This search looks for the biaxial strain in the (100) plane that gives SiGeSn (Cm) a density of 4.64 g/cm³ ± 0.01 g/cm³. The runs are made with PBE in CP2K 2026.2. Runs are possible only at -0.8, 0, +0.8 and +1.6 %.

The search begins at 0 %, which gives 4.58 g/cm³.

So far the value is too low. It is known that stretching a crystal usually lowers its density. This points to -0.8 % as the next setting. The result is 4.64 g/cm³.

This is within the tolerance. The search ends.